The band gap of BaTiO3 (cubic perovskite) depends on the biaxial strain in the (001) plane. Using PBEsol in SIESTA 5.4.2, we search for the setting that brings it to 1.630 eV, within 0.010 eV. The geometries entering these calculations come from an earlier relaxation with PBE. Each run must use one of the following settings: 0, +1, +2 and +3 %.

Starting at +2 %, the value comes out as 1.548 eV. This is too low. Since a single run does not show in which direction to proceed, a second run is made at +1 %. It gives 1.606 eV. The last step went in the right direction but not far enough, so the next run is made further on, at 0 %. It gives 1.664 eV. The settings 0 % and +1 % are neighbours, and the target of 1.630 eV lies between their results, but neither result is within the tolerance. The closer of the two is +1 %, with 1.606 eV. A straight line between the two results reaches the target at about +0.6 %.